To determine the share of Br replaced by Cl that gives CsBr (CsCl type) a volume per atom of 37.2 Å³ (within 0.2 Å³), I performed calculations with PBEsol in VASP 6.6.1. The available data are limited to the settings 0, 25, 50, 75 and 100 %.

A first calculation at 50 % yields 36.1 Å³.

As the value is too low and its dependence on the setting is not yet known, I made a second run at 0 %. It gives 38.3 Å³.

From the last two runs, a linear estimate puts the target at roughly 25 %. At 25 %, the nearest available setting, the result is 37.2 Å³.

That is close enough to 37.2 Å³, and the search is complete.